For AlIn3Sb4 (Pmm2), which biaxial strain in the (100) plane brings the band gap to 1.35 eV, within 0.01 eV? We calculate it with PBE0, using PySCF. The crystal structures were relaxed beforehand with PBEsol, a different method from the one used here. The available runs are at -1.5, -0.75, 0 and +0.75 % only.

The first calculation is at 0 %, and it gives 1.46 eV.

Too high, and with a single point the direction is unclear. A second run at +0.75 % gives 1.36 eV.

That is within the tolerance, so the search stops here.